**Density among crystals of space group Fm-3m**

Among 13 crystals of space group Fm-3m, one is sought whose density equals 8.38 g/cm³ to within 0.20 g/cm³. Candidates are calculated in turn with PBEsol, using VASP. The candidates, together with their known mean atomic mass, are as follows:

| candidate | mean atomic mass (u) |
|---|---|
| SnAsO3 | 48 |
| Sr2FeBiO6 | 54 |
| Fe3Sn | 72 |
| SrEuTi2O6 | 43 |
| Na2TaNbO6 | 42 |
| K2GaInCl6 | 48 |
| AgW2O6 | 64 |
| CsRbSb2O6 | 56 |
| Li3Ga | 23 |
| LaMgNi2S6 | 47 |
| Sr3Ga | 83 |
| Ca2LaNbO6 | 41 |
| Li3Ag | 32 |

Among crystals of space group Fm-3m, a higher mean atomic mass has generally gone together with a higher density in earlier results, and the search makes use of this. For LaMgNi2S6, the first candidate, the calculation yields 4.44 g/cm³. As the result falls short of the target, the next candidate should have a higher mean atomic mass. Fe3Sn, with 72 u, gives 9.19 g/cm³. The last two results, joined by a straight line, suggest a mean atomic mass of about 68 u. Among the candidates not yet calculated, AgW2O6 (64 u) is closest. It gives 8.32 g/cm³. This crystal is the one sought, and the search concludes after three runs.